A search was undertaken among 14 crystals of space group P2/m that contain platinum for a net spin moment per atom of 0.855 μB, within 0.050 μB. Candidates are treated individually, with PBEsol in Quantum ESPRESSO. The table below records the density of states near the Fermi level of the candidates, taken from earlier calculations.

\begin{tabular}{lr}
\hline
candidate & DOS within 0.2 eV of the Fermi level (states/eV per atom) \\
\hline
CoNi2Pt & 1.3 \\
FeCoNiPt & 0.9 \\
CoNiPdPt & 1.3 \\
Fe5Ni3Pt2 & 0.6 \\
Ni2PdPt & 1.5 \\
FeNiPtIr & 1.0 \\
Co4NiCu2Pt & 1.1 \\
VPtTe4 & 0.6 \\
Co5Pt & 1.1 \\
Fe2NiPt & 0.8 \\
NiPt7 & 1.7 \\
FeNiPt2 & 0.9 \\
Fe4Ni5Pt & 0.7 \\
CoPd2Pt & 1.3 \\
\hline
\end{tabular}

Among crystals of space group P2/m that contain platinum, earlier results indicate that a higher density of states near the Fermi level mostly goes with a smaller net spin moment per atom. The selection of candidates is guided accordingly.

The search started from FeNiPtIr, for which the calculated net spin moment per atom is 1.063 μB. The last result is too high, so a crystal with a higher density of states near the Fermi level was taken next: Co5Pt, with a density of states near the Fermi level of 1.1 states/eV per atom. It gave 1.465 μB. Against expectation, the value for Co5Pt lies further from the target, so the density of states near the Fermi level cannot account for everything. The search is continued nonetheless. Because the result is too high, a candidate with a higher density of states near the Fermi level followed, namely NiPt7 with 1.7 states/eV per atom. The calculated value is 0.203 μB. As the value is too low, the search moved to a lower density of states near the Fermi level, taking CoNi2Pt (1.3 states/eV per atom). The outcome was 0.866 μB. This identifies the crystal sought, and no further candidates need to be examined.